At which biaxial strain in its plane does the film height of GaIn3Se3S (single layer) reach 5.26 Å, within 0.01 Å? We answer this with PBEsol calculations in the unnamed code. The search is limited to -1.5, -0.75, 0, +0.75 and +1.5 %. Runs at other settings are not possible.

A first calculation at +0.75 % returns 5.20 Å. The value is too low, but the direction is not yet known. A second run at +1.5 % gives 5.17 Å. A straight line through the last two runs reaches the target near -0.75 %. The closest available setting is -0.75 %, which gives 5.27 Å. That is close enough to 5.26 Å. The search stops after three runs.

All runs described above are listed here in order.

```
strain (%)  height (Å)
0.75              5.20
1.5               5.17
-0.75             5.27
```